**Finding a target elastic constant C12 among elemental crystals**

Which of 13 elemental crystals has an elastic constant C12 of 86 GPa, within 10 GPa? I calculate the elastic constant C12 with MEAM in LAMMPS 22 Jul 2025, one candidate at a time. For each candidate, the volume per atom is known from earlier work, and I collect the values in the following table.

| candidate | volume per atom (Å³) |
|---|---|
| Ni (bcc) | 10.9 |
| Pt (fcc) | 15.0 |
| C (P6_3/mmc) | 5.6 |
| Pd (P6_3/mmc) | 14.7 |
| Ni (fcc) | 10.9 |
| Mg (R-3m) | 23.2 |
| Al (fcc) | 16.5 |
| Li (hcp) | 21.3 |
| Cr (bcc) | 12.0 |
| Si (diamond) | 20.0 |
| Pd (fcc) | 14.7 |
| C (diamond) | 5.6 |
| Ti (hcp) | 17.6 |

To pick candidates, I rely on what earlier results show for elemental crystals: those with a larger volume per atom mostly have a lower elastic constant C12.

Starting with Ni (bcc), I find 227 GPa. I need a lower value, so I go to a crystal with a larger volume per atom. For Ti, with 17.6 Å³, I get 81 GPa. With this result I have found the crystal I was looking for.